We sought the pressure at which the lattice parameter a of TiSi2 (Fddd) reaches 4.7723 Å, within 0.0020 Å, using r2SCAN calculations in GPAW. Runs are available at 0, 1.5, 3 and 4.5 GPa and at no other settings.

The initial setting of 0 GPa results in 4.7876 Å. Because pressure usually shortens the lattice parameters, a result that is too high points towards 1.5 GPa. The calculation at that setting gives 4.7712 Å. This meets the target within the tolerance, and the search is therefore complete.